Among 13 bismuth-doped crystals, one with a substitution energy of 0.58 eV, within 0.10 eV, is sought. Each candidate gets a separate PET-MAD-S 1.6 calculation in UPET 0.3.1.

For each candidate, the distance to the site's neighbours from earlier calculations is as follows:

| candidate | crystal structure | defect | mean distance to neighbours (Å) |
|---|---|---|---|
| Co2CuS4 | spinel | Bi-doped, cell of 28 atoms | 2.5531 |
| TaCu3Te4 | P-43m | Bi-doped, cell of 32 atoms | 2.6995 |
| SnGeSiC | R3m | Bi-doped, cell of 32 atoms | 2.5480 |
| PtTeSe | P3m1 | Bi-doped, cell of 27 atoms | 2.7656 |
| CuRh2Se4 | spinel | Bi-doped, cell of 28 atoms | 2.6743 |
| Li3Ag3Sn2 | Pmm2 | Bi-doped, cell of 32 atoms | 3.0152 |
| SiGe2Sn3 | P3m1 | Bi-doped, cell of 24 atoms | 2.8157 |
| In2TeC | R3m | Bi-doped, cell of 28 atoms | 2.8871 |
| Mg3Zn2O5 | R-3m | Bi-doped, cell of 70 atoms | 2.3114 |
| Cu2HgSnTe4 | I-42m | Bi-doped, cell of 32 atoms | 3.0390 |
| Ga3SbAsP | P3m1 | Bi-doped, cell of 24 atoms | 2.6414 |
| SiGe3 | Cm | Bi-doped, cell of 36 atoms | 2.6875 |
| TaWMoN3 | P3m1 | Bi-doped, cell of 24 atoms | 2.4680 |

Among bismuth-doped crystals, earlier results link a larger distance to the site's neighbours to a lower substitution energy in most cases. The search uses this. The first run, on Bi-doped SiGe3, yields 1.24 eV. A larger distance to the site's neighbours should lower the result, so Bi-doped SiGe2Sn3 (2.8157 Å) follows and gives 0.62 eV. This crystal fits the target, and no further candidates are needed.